### Crystals of three elements: selecting by minimum direct gap

Target: a minimum direct gap of 1.3 eV, within 0.1 eV. Candidates: 11 crystals of three elements. Method: LDA in VASP, one calculation at a time. The atomic positions and cells were relaxed with PBE+D3(BJ) before this step.

The mean atomic mass of each candidate is already known:

| candidate | structure | mean atomic mass (u) |
|---|---|---|
| CaCdCl4 | C2/m | 49.0 |
| ZrPtS4 | P2/m | 69.1 |
| CdSnO2 | Imma | 65.8 |
| AlB5N6 | Amm2 | 13.8 |
| Mo4Se7S | Pm | 80.7 |
| MgCdCl4 | P2/c | 46.4 |
| WMoS4 | Cm | 68.0 |
| GaAuCl4 | C2/m | 68.1 |
| W2SeS3 | Pm | 90.5 |
| ZnGeBr6 | R3 | 77.2 |
| NbSe2Br2 | P-1 | 82.1 |

The choice rests on earlier results for crystals of three elements. In these, the minimum direct gap mostly falls as the mean atomic mass rises.

For MgCdCl4, the first candidate, the calculation gives 3.7 eV. Since the result is too high, the next candidate has a higher mean atomic mass. This is NbSe2Br2, with 82.1 u. Its result: 0.8 eV. Draw a straight line through the last two results. The target falls at a mean atomic mass of roughly 75.9 u. Next: ZnGeBr6, with 77.2 u. It gives 1.3 eV. This crystal matches the target 1.3 eV. The search stops after three runs.